We seek the biaxial strain in the (010) plane at which YSc3AlN5 (Cm) has a density of 4.691 g/cm³ (tolerance 0.006 g/cm³). The density is calculated with PBEsol, using VASP. Restrict the search to -1, -0.5, 0, +0.5 and +1 %, since these are the only settings at which runs can be carried out.

A first calculation at 0 % yields 4.678 g/cm³. At present the value is too low. It is known that stretching a crystal usually lowers its density, so the search moves to −0.5 %. This gives 4.709 g/cm³. Between the neighbouring settings −0.5 % and 0 % the result passes 4.691 g/cm³, but neither comes within the tolerance. The best available is 0 %, giving 4.678 g/cm³. Drawing a straight line between the two results, the target would be reached at about −0.21 %.